Searching crystals that contain vanadium for a given elastic constant C44

Calculations with PBEsol in Quantum ESPRESSO 7.5 are run on 11 crystals that contain vanadium in turn. The aim is an elastic constant C44 of 38 GPa. The tolerance is 6 GPa. Earlier calculations provide the starting data. The table lists the formation energy for each candidate.

```
candidate         formation energy (eV/atom)
V2RuW (Heusler)                        -0.20
VInC2 (P6_3mc)                          0.67
VH2 (fluorite)                         -0.33
VMo3N4 (P-6m2)                         -0.77
TiVC2 (P4/mmm)                         -0.72
TaV2N3 (R32)                           -1.37
VMo2N3 (R32)                           -0.86
VRe (CsCl type)                        -0.36
VAl3 (I4/mmm)                          -0.29
ZrV2Co2 (I4/mmm)                        0.06
VW3N4 (P-6m2)                          -0.61
```

Earlier results for crystals that contain vanadium show that those with a higher formation energy mostly have a lower elastic constant C44. This guides the choice of candidates.

1. The first candidate is VMo3N4. Its elastic constant C44 comes out as 169 GPa.
2. The result lies above the target. The search moves to a higher formation energy. The next candidate is ZrV2Co2, with 0.06 eV/atom. It yields 51 GPa.
3. The target is lower than this result. The next choice is VInC2, whose formation energy is higher, at 0.67 eV/atom. It gives 35 GPa.

This is the crystal the search was looking for. It was found after three runs.